### Finding the biaxial strain in the (001) plane that gives ZnO2 (Pa-3) a target minimum direct gap

Using PBEsol in the unnamed code, we looked for the biaxial strain in the (001) plane at which the minimum direct gap of ZnO2 (Pa-3) equals 2.31 eV to within 0.01 eV. Because runs can only be done at 0, +1, +2 and +3 %, the question has to be settled at one of these settings.

The first run, at 0 %, gives 2.36 eV.

The first run used the setting at the very end of the range, and its result came out too high. That leaves only the settings on one side of it, so the next run used +1 %, which gave 2.31 eV. That is close enough to the target of 2.31 eV, and no further runs are needed.